Question: which of 14 crystals that contain magnesium has an isotopically pure lattice thermal conductivity at 300 K of 6.24 W/(m K), within 0.80 W/(m K)? We calculate the isotopically pure lattice thermal conductivity at 300 K with PBEsol in Quantum ESPRESSO, one candidate at a time. Known transverse speeds of sound of the candidates, from earlier calculations:

| candidate | structure | transverse speed of sound (km/s) |
|---|---|---|
| MgSe | NiAs type | 2.9 |
| MgAlInO4 | R3m | 3.7 |
| CaMg3O4 | Pm-3m | 5.5 |
| MgZnAl4O8 | F-43m | 5.0 |
| MgAl2C2 | P-3m1 | 5.6 |
| Mg3BN3 | P4/mmm | 4.3 |
| MgCdO2 | Pmmn | 3.4 |
| Mg3ZnSe4 | P-43m | 2.1 |
| LiMgAs | half-Heusler | 3.5 |
| LiMgP | half-Heusler | 4.7 |
| MgZnO2 | R-3m | 4.0 |
| MgGeN2 | I-42d | 4.2 |
| Mg3ZnO4 | Pm-3m | 5.0 |
| KMgF3 | cubic perovskite | 3.9 |

Earlier results on crystals that contain magnesium link the two properties. Where the transverse speed of sound is higher, the isotopically pure lattice thermal conductivity at 300 K is mostly higher as well, and this guides which candidate to try. First candidate: LiMgP. Its isotopically pure lattice thermal conductivity at 300 K comes out at 11.29 W/(m K). Above target. Next is Mg3BN3, with a lower transverse speed of sound of 4.3 km/s. Result: 15.91 W/(m K). That is further off, although the transverse speed of sound of Mg3BN3 pointed the other way. So the transverse speed of sound is only a guide. The search continues. Since that is too high, we pick a crystal with a lower transverse speed of sound, namely MgAlInO4 at 3.7 km/s. It gives 23.04 W/(m K). MgAlInO4 went the wrong way, against the rule of thumb. The transverse speed of sound does not decide everything. We continue. Since that is too high, we pick a crystal with a lower transverse speed of sound, namely MgSe at 2.9 km/s. It gives 5.18 W/(m K). Since that is too low, we pick a crystal with a higher transverse speed of sound, namely MgCdO2 at 3.4 km/s. It gives 6.76 W/(m K). This crystal meets the condition, and the search ends here.